Aim: the biaxial strain in the (0001) plane that brings the mean nearest-neighbour distance of BaSrZr2O6 (R3m) to 2.208 Å, within 0.001 Å. Method: PBEsol in VASP 6.6.1. The set of settings I can compute is fixed to 0, +0.75, +1.5 and +2.25 %, and no other setting can be checked.

My first calculation is at +0.75 %, with a result of 2.216 Å. So far the value is too high. It is known that stretching a crystal usually moves its atoms apart. I therefore choose 0 % as the next setting and obtain 2.208 Å. With this the target is met, and I close the search after two runs.